The question was at which biaxial strain in the (0001) plane the mean nearest-neighbour distance of LiTaO3 (R3c) reached 1.966 Å, within 0.001 Å. We answered it with PBEsol calculations in VASP. The answer had to come from runs at 0, +0.75, +1.5 and +2.25 %. Those were the only settings allowed.

We started at 0 %. The result was 1.945 Å. Stretching a crystal usually moves its atoms apart. The value so far was too low, so this fixed the side to search. We ran +0.75 % and obtained 1.952 Å. From the last two runs, a straight line gave about +2.25 %. We took +2.25 %, the closest available. It gave 1.966 Å. This lay within the tolerance of the target, so we stopped.